Among 14 crystals of space group R-3m that contain sulfur, we seek one whose Debye temperature equals 250.2 K within 7.0 K, evaluating the candidates one after another with PET-OMat-S in UPET.

The mean atomic mass is already known for every candidate and is listed in the table below.

| candidate | mean atomic mass (u) |
|---|---|
| CdPb3Se2S2 | 119.5 |
| Cu2SeS | 59.5 |
| CsLaS2 | 84.0 |
| Ag2Bi2SeS3 | 101.1 |
| LiGaS2 | 35.2 |
| Pt4GeS5 | 101.3 |
| BaSnS2 | 80.0 |
| PbSnS2 | 97.5 |
| Pb2TeS | 143.5 |
| Cr3AlCd2S8 | 47.4 |
| CsLuS2 | 93.0 |
| Sn8Te4SeS3 | 102.2 |
| MoSn3S8 | 59.0 |
| CrAl3Cd2S8 | 43.9 |

Among crystals of space group R-3m that contain sulfur, a higher mean atomic mass has mostly gone with a lower Debye temperature in earlier results, which helped direct the search.

Starting with MoSn3S8, the calculated Debye temperature is 264.7 K. The value exceeds the target, so the next candidate has a higher mean atomic mass. This is Cu2SeS, with 59.5 u, and it gives 321.2 K. Against the rule of thumb, the step to Cu2SeS moved the result away from the target. The mean atomic mass is therefore not all that matters, and we carry on. With the result too high, the search moves to BaSnS2, whose mean atomic mass of 80.0 u is higher, and obtains 247.2 K. Since this result lies within the tolerance, the crystal is the one sought, and no further candidates were needed.